The aim is to find the pressure at which the mean nearest-neighbour distance of RbScHf2O6 (Amm2) reaches 2.0823 Å, within 0.0008 Å. Calculations with r2SCAN in VASP 6.6.1 answer this. The available runs cover the settings 0, 2.5, 5 and 7.5 GPa. No other setting can be run.

The initial setting is 0 GPa. It gives 2.0926 Å.
The last result was too high. The correction follows from the fact that pressure usually brings the atoms closer together. The next run was made at 5 GPa. This gave 2.0818 Å.
With this result, the target of 2.0823 Å is met within the tolerance. The search is complete.